Finding the strain along [0001] under uniaxial stress that gives YSc2N3 (P-3m1) the wanted maximum zone-centre phonon frequency without LO shift

Goal: the strain along [0001] under uniaxial stress that brings the maximum zone-centre phonon frequency without LO shift of YSc2N3 (P-3m1) to 616.1 cm⁻¹, within 0.5 cm⁻¹. Each run is a calculation with PBEsol in the unnamed plane-wave code. Runs are possible only at the following settings: -2, -1, 0 and +1 %.

The run at +1 % comes out at 608.8 cm⁻¹.

The value from the first run, taken at an end of the range, was too low. The settings left to try all lie on the same side of it. Of these, 0 % is next, with a result of 612.7 cm⁻¹.

A linear estimate from the last two points puts the target near −0.9 %. I run at −1 %, the closest setting, and get 616.1 cm⁻¹.

This lies within the tolerance of the target, so the search ends here.